We search for the biaxial strain in the (0001) plane that brings the minimum direct gap of CsMgCl3 (P6_3/mmc) to 5.17 eV ± 0.01 eV, using PBE in VASP. Only -3.6, -2.4, -1.2 and 0 % can be used as settings for the runs.

We start at 0 % and obtain 5.11 eV. At the end of the range, the first run fell short of the target. That leaves the settings on one side only. With −1.2 %, the result is 5.17 eV. This meets the target within the tolerance, which ends the search.